Goal: among 9 crystals of space group R3m that contain oxygen, find one with a minimum direct gap of 3.399 eV within 0.100 eV. Each candidate is calculated in turn with HSE06@PBE using GPAW 26.7.0. Prior to these calculations, PBE was used to relax the structures.

Known values of mean atomic mass for the candidates are as follows.

| candidate | mean atomic mass (u) |
|---|---|
| KLiTa2O6 | 50.4 |
| ZrSi2GeO8 | 29.0 |
| BaCaSO | 56.4 |
| SrCaPt3O8 | 64.7 |
| AgNO3 | 34.0 |
| BaPbSO | 98.1 |
| BaCO3 | 39.5 |
| CaHfO2F2 | 48.1 |
| NaLaSeO | 64.2 |

For crystals of space group R3m that contain oxygen, a higher mean atomic mass has mostly gone with a smaller minimum direct gap in earlier results. The choice is guided by that.

1. With BaPbSO as the starting point, the result is 2.723 eV.
2. With the value too low, NaLaSeO is tried next for its lower mean atomic mass of 64.2 u. Result: 2.995 eV.
3. Since the result falls short of the target, BaCaSO follows, with a lower mean atomic mass of 56.4 u, and yields 3.813 eV.

No untried candidate has a mean atomic mass between 56.4 u and 64.2 u, which is where the results so far and the search rule place the wanted crystal. The search therefore stops here. Of all results, the one for NaLaSeO came closest, with 2.995 eV.